The question is which of 11 crystals that contain tantalum has a formation energy of -1.39 eV/atom, within 0.05 eV/atom. I calculated the formation energy for one candidate at a time, with PBEsol in Quantum ESPRESSO 7.5. Here is the mean nearest-neighbour distance of each candidate, taken from earlier calculations.

\begin{tabular}{lrr}
\hline
candidate & structure & mean nearest-neighbour distance (Å) \\
\hline
TaVRe & Imma & 2.661 \\
TaW & Cmmm & 2.760 \\
TaNbS5 & P2/m & 2.291 \\
TaNiSi & half-Heusler & 2.429 \\
Ta6AgAu & Pm-3 & 2.656 \\
TaW4Mo3 & Cmmm & 2.714 \\
TaMo2 & I4/mmm & 2.727 \\
TaInSe2 & P-6m2 & 2.665 \\
KTa2AgO6 & R32 & 2.110 \\
TaNbCN & R3m & 2.178 \\
ZrTa4N5 & P-6m2 & 2.213 \\
\hline
\end{tabular}

The choice was guided by earlier results for crystals that contain tantalum. In those, a larger mean nearest-neighbour distance mostly came with a higher formation energy. The search began with TaW4Mo3. That gives -0.04 eV/atom. The value is too high. Next came TaNbS5, with a smaller mean nearest-neighbour distance of 2.291 Å. That gives -0.65 eV/atom. The result is above the target. I moved to a crystal with a smaller mean nearest-neighbour distance, KTa2AgO6 with 2.110 Å. It comes out at -2.38 eV/atom. The last two results, on a straight line, reach the target at a mean nearest-neighbour distance near 2.214 Å. Among the candidates left, ZrTa4N5 is nearest with 2.213 Å. It comes out at -1.40 eV/atom. That settles it, after four runs in total.